The search covers 12 crystals that contain magnesium, and ends when a candidate with a band gap of 2.4 eV, within 0.1 eV, is found. Each r2SCAN calculation is done in VASP. Structural relaxation was carried out separately, with PBE, before these values were calculated. Each candidate's mean atomic mass is available beforehand and is given in the table.

| candidate | mean atomic mass (u) |
|---|---|
| Mg3CdTe2Se2 (Cmm2) | 75 |
| MgCd3 (P6_3/mmc) | 90 |
| MgZn3O4 (P3m1) | 36 |
| MgBeS4 (P2_1/c) | 27 |
| SrCa3Mg8 (P3m1) | 34 |
| Mg2SiSnN4 (I-4) | 31 |
| MgVAsP (P-3m1) | 45 |
| Mg4ScNbO8 (I-4) | 26 |
| MgNiF4 (Cmmm) | 26 |
| Mg2Zn3CdO6 (P3m1) | 38 |
| MgZrHg6 (P-6m2) | 165 |
| La2MgCrO6 (R-3) | 45 |

Earlier results for crystals that contain magnesium show that those with a higher mean atomic mass mostly have a smaller band gap, which guides the choice of candidate.

First, MgZrHg6 is calculated: 0.0 eV. As the result is too low, the search moves to a lower mean atomic mass, choosing MgCd3 (90 u). This gives 0.0 eV. The value is below the target. The next candidate has a lower mean atomic mass: Mg4ScNbO8, at 26 u, which gives 4.0 eV. This is too high, so a crystal with a higher mean atomic mass is tried next: MgVAsP, whose mean atomic mass is 45 u. It gives 0.0 eV. The last two results, joined by a straight line, reach the target at a mean atomic mass of approximately 34 u. The next candidate is therefore SrCa3Mg8 (34 u), giving 0.0 eV. The result falls short of the target, so a crystal with a lower mean atomic mass is needed. MgBeS4, with 27 u, gives 2.4 eV. This is the crystal being sought, so the search ends here.